Screening of crystals of 5 elements for a target elastic constant C13

Among 11 crystals of 5 elements, which one reaches an elastic constant C13 of 47 GPa within 5 GPa? PBE calculations in VASP test one candidate at a time. The table gives the formation energy of the candidates, known from earlier calculations.

```
candidate,formation energy (eV/atom)
MgTiGeSnO6 (R3),-2.1019
KNaTaNbO6 (R3),-2.5998
CsRbPtBr3Cl3 (R3m),-1.2081
Al2Ga3InP3N3 (P31m),-0.4014
CsKPtBr3Cl3 (R3m),-1.1903
LiTiSnSbO6 (R3),-1.9670
ZrHfTiSiO8 (I-4m2),-3.1846
LaYAlGaO6 (R3),-2.9758
HfTiSiGeO8 (I-4m2),-2.6846
MgZnSiSnO6 (R3),-2.0835
CsTlPtBr3Cl3 (R3m),-0.9862
```

The search is guided by a trend seen in earlier results for crystals of 5 elements: where the formation energy is higher, the elastic constant C13 is mostly lower.

First comes CsRbPtBr3Cl3. Its elastic constant C13 is 5 GPa.

The result is too low. A crystal with a lower formation energy follows, LiTiSnSbO6 at -1.9670 eV/atom, and gives 44 GPa.

This is the crystal that was looked for, and the search stops here.